# Step by step: reaching a chosen band gap in InHgPSe (R3m) by changing the thickness of a film with (11-20) faces

Here we search for the thickness of a film with (11-20) faces that gives InHgPSe (R3m) a band gap of 2.008 eV, with a tolerance of 0.006 eV, by running HISS calculations in the unnamed plane-wave code. The structures used here were relaxed beforehand with HSE06, another method. Runs are available at 6.3, 8.4, 10.5 and 12.6 Å and at no other settings.

The first run, at 10.5 Å, gives 1.760 eV. We are below the target, so we need a second point to see the trend. At 8.4 Å we get 1.996 eV.

The last step went the right way but not far enough, so we go further, to 6.3 Å. This gives 2.010 eV. That result is close enough to 2.008 eV, and we can stop.